Here we search among crystals. There are 9 crystals that contain zirconium to choose from. We want a density of 7.698 g/cm³ (within 0.070 g/cm³). Each calculation uses MACE with MACE-MPA-0 and covers one candidate. We already know the mean atomic mass for every candidate. Here it is:

```
candidate,structure,mean atomic mass (u)
ZrHfSiGe,Pmmm,92.61
Zr2TiPb3O9,Cmmm,66.39
Zr4Al3C6,P6_3/mmc,39.84
ZrNb2GeO8,I-42m,39.80
BaNaZrBiO6,F-43m,55.65
ZrHfGeO6,P3m1,48.70
Ba2ZrRuO6,C2/m,56.29
Zr3CN2,P-3m1,52.28
ZrVCo2Si2,Pmn2_1,52.70
```

In earlier results for crystals that contain zirconium, mean atomic mass and density mostly rise together. So we pick candidates by their mean atomic mass. Our first calculation is for ZrNb2GeO8. It gives 6.036 g/cm³. With the result below the target, the search moved to Zr2TiPb3O9, whose mean atomic mass is higher at 66.39 u, and obtained 7.739 g/cm³. This crystal meets the target, 7.698 g/cm³, and we stop after two runs.